Finding the biaxial strain in the (001) plane that gives Cd2TeS (P-4m2) its target volume per atom

We want the biaxial strain in the (001) plane at which the volume per atom of Cd2TeS (P-4m2) comes to 29.18 Å³, give or take 0.02 Å³. Calculations with PBEsol in Quantum ESPRESSO 7.5 should tell us. Keep in mind that the calculations can only be done at -0.75, 0, +0.75 and +1.5 %.

Starting point: 0 %, which gives 29.31 Å³. So far the result is too high. We know that stretching a crystal usually gives it more volume, so that points to -0.75 % as the next setting. It gives 29.18 Å³. That is inside the tolerance, so the search stops here after two runs.